The hunt for a set minimum direct gap among crystals with the zinc-blende structure

Which of 12 crystals with the zinc-blende structure has a minimum direct gap of 1.607 eV, within 0.200 eV? Calculations with HSE06 in VASP 6.6.1, one candidate at a time, can find out. The atoms sit where a prior relaxation with PBEsol placed them.

The mean atomic mass of every candidate is already known and is listed below.

```
candidate,mean atomic mass (u)
MgO,20.15
AlAs,50.95
CdO,64.20
CdS,72.23
TiGe,60.25
BeTe,68.31
MgSe,51.64
ScN,29.48
MgS,28.18
MgTe,75.95
PbTe,167.40
BN,12.41
```

A useful pattern holds for crystals with the zinc-blende structure in earlier results: a higher mean atomic mass mostly comes with a smaller minimum direct gap. To begin, MgTe is calculated. Its minimum direct gap is 3.235 eV. Above the target, then. Next in line is PbTe, chosen for its higher mean atomic mass of 167.40 u, and it gives 1.604 eV. That matches the target of 1.607 eV, so this crystal is the one sought.